Search over pressure for a given lattice parameter a in Rb2Sn2H5Br (P4/mmm)

This section looks for the pressure at which the lattice parameter a of Rb2Sn2H5Br (P4/mmm) is 4.4320 Å, within 0.0090 Å. All runs use PBE in GPAW. Calculations can be carried out only at the following settings: 0, 1, 2, 3 and 4 GPa.

At 2 GPa, the first run gives 4.4725 Å.
At this stage the value is too high. Given that pressure usually shortens the lattice parameters, 3 GPa is the setting to try next, and it gives 4.4278 Å.
The search is complete, since this value is within the tolerance.
Between the runs, interpolation puts the point of exactly 4.4320 Å at about 2.91 GPa.